# Reaching a set volume per atom in ScAlGaN3 (I4mm) by adjusting the strain along [110] under uniaxial stress

Which strain along [110] under uniaxial stress brings the volume per atom of ScAlGaN3 (I4mm) to 10.09 Å³, give or take 0.01 Å³? The answer comes from MACE-MPA-0 calculations in MACE. Results are available for -3, -1.5, 0, +1.5 and +3 %, and nowhere in between.

The search opens with a run at 0 %, which gives 10.14 Å³. The value so far is too high. Since stretching a crystal usually gives it more volume, the next run uses -3 %, which gives 10.06 Å³. A straight line through the last two runs reaches the target at about -1.9 %. The nearest available setting is -1.5 %, which gives 10.09 Å³. Since this lies within the tolerance of the target, no further runs are needed.